In this example, the question is at which strain along [010] under uniaxial stress the band gap of LiAuTe (Fddd) reaches 1.37 eV, within 0.02 eV. To answer it, we run calculations with PBE in VASP. Before you choose, check which settings are available. The calculations exist only for -3, -1.5, 0, +1.5 and +3 %.

At −3 %, the first run comes out at 1.42 eV.

At this point the search has one direction open: the first run used an end setting and its value was too high. So −1.5 % is next, and it gives 1.34 eV.

At the end we have to accept that no setting fits. The target, 1.37 eV, falls between the results for the neighbouring settings −3 % and −1.5 %, and neither is within the tolerance. Closest is −1.5 %, at 1.34 eV. If we join the two results with a straight line, it crosses the target at about −2.1 %.